Aim: find the thickness of a film with (311) faces at which Li2O (antifluorite) has a mean nearest-neighbour distance of 1.767 Å, within 0.007 Å. Method: r2SCAN+D3(BJ)-ATM, run in the unnamed code. Runs are possible only at 5.5, 9.7, 13.8 and 18 Å.

The search begins at 13.8 Å, which gives 1.879 Å.

Too high. The direction is not yet known, so a second run is made at 5.5 Å. It gives 1.766 Å. The result is within the tolerance. The search is complete after two runs.